This search finds the share of In replaced by Sc that gives AlGa4In3As8 (Pm) a formation energy of -0.3217 eV/atom, within 0.0100 eV/atom. Each run is a PET-OMat-S calculation in UPET 0.3.1. Only the settings 0, 33.3, 66.7 and 100 % can be computed.

At 66.7 %, the first run yields -0.4185 eV/atom. Below the target, and with one run the way to go is unclear. The run at 100 % gives -0.4933 eV/atom. Drawing a straight line through the last two points puts the target near 24 %. At 33.3 %, the nearest available setting, the value is -0.3532 eV/atom. The last step went the right way but not far enough. The next run, further on at 0 %, gives -0.2879 eV/atom. Between 0 % and 33.3 % the result crosses -0.3217 eV/atom, yet neither setting falls within tolerance. The nearer of the two is 33.3 %, giving -0.3532 eV/atom. Interpolating linearly between them gives about 17 % for the target.